### Which of the point defects in crystals that contain silicon has the wanted substitution energy

The task: among 16 point defects in crystals that contain silicon, find one with a substitution energy of 2.219 eV, give or take 0.100 eV. Each candidate is calculated separately with PBEsol, using VASP. From earlier calculations we already know the change in volume per atom of every candidate:

| candidate | crystal structure | defect | change in volume (%) |
|---|---|---|---|
| LaIrSi3 | I4mm | Al-doped, cell of 25 atoms | 0.775 |
| KLaSiS4 | P2_1/m | Y-doped, cell of 28 atoms | -0.947 |
| Si5Ge | P2/m | As-doped, cell of 24 atoms | -0.301 |
| LaAu2Si2 | I4/mmm | Sb-doped, −1% biaxial strain in the (001) plane, cell of 25 atoms | 1.807 |
| Ti3PtSi4 | Pm | Zr-doped, cell of 32 atoms | 1.383 |
| TaSiC2 | P6_3mc | Bi-doped, cell of 32 atoms | 3.951 |
| NiSi2 | I4/mmm | Al-doped, −0.75% biaxial strain in the (001) plane, cell of 24 atoms | 3.358 |
| CdCu2SiSe4 | I-4 | Bi-doped, cell of 32 atoms | 2.406 |
| NiRuSi4 | P4/mmm | Pd-doped, cell of 24 atoms | 0.809 |
| VSiC2 | R3m | Fe-doped, cell of 28 atoms | -0.747 |
| SiC | Cmc2_1 | B-doped, +2% biaxial strain in the (11-20) plane, cell of 32 atoms | 0.213 |
| Si7Sn | P-43m | P-doped, cell of 32 atoms | -0.751 |
| Si4Ge3C | R3m | Sb-doped, +3% biaxial strain in the (111) plane, cell of 32 atoms | 1.004 |
| MgSiO3 | R-3 | Al-doped, cell of 40 atoms | 1.220 |
| Zn2SiSnO6 | P2_1/c | Ge-doped, cell of 40 atoms | 1.419 |
| Si5C | P2/m | B-doped, cell of 24 atoms | 1.133 |

To choose the next candidate, we use a trend from earlier results for point defects in crystals that contain silicon: where the change in volume per atom is larger, the substitution energy is mostly higher too.

As a first try we take Fe-doped VSiC2. The calculated substitution energy is 1.061 eV. This is too low, so a crystal with a larger change in volume per atom is chosen next: B-doped SiC, with a change in volume per atom of 0.213 %. It gives 1.857 eV. A linear estimate from the last two results suggests a change in volume per atom of roughly 0.650 %. We take Al-doped LaIrSi3, whose change in volume per atom of 0.775 % is nearest, and get 0.443 eV. The result for Al-doped LaIrSi3 moved away from the target, against the rule of thumb. So the change in volume per atom is not all that counts here. Since the result is too low, Bi-doped CdCu2SiSe4 comes next. Its change in volume per atom of 2.406 % is larger. The calculation gives 2.210 eV. So this crystal is the one we were looking for.